How the transverse speed of sound of TaNb5N6 (P-62m) depends on share of Nb replaced by V: status of the search

For TaNb5N6 (P-62m), I want to know at which share of Nb replaced by V the transverse speed of sound equals 4.251 km/s to within 0.030 km/s. I run UPET with PET-OMAD-S at a series of settings to find out. I can only run calculations at the following settings: 0, 20, 60, 80 and 100 %.

At 100 % I get 4.816 km/s. Since the first value, taken at one end of the available settings, was too high, the remaining candidates all lie on a single side. Next comes 80 %, and it gives 4.681 km/s. On a linear estimate through the last two runs, the target lies at about 16 %. I used 20 %, the nearest available, and obtained 4.308 km/s. I kept going in the same direction, to 0 %, since the last step was not large enough. This gave 4.238 km/s. With that, the target of 4.251 km/s is met within the tolerance, after four runs in total.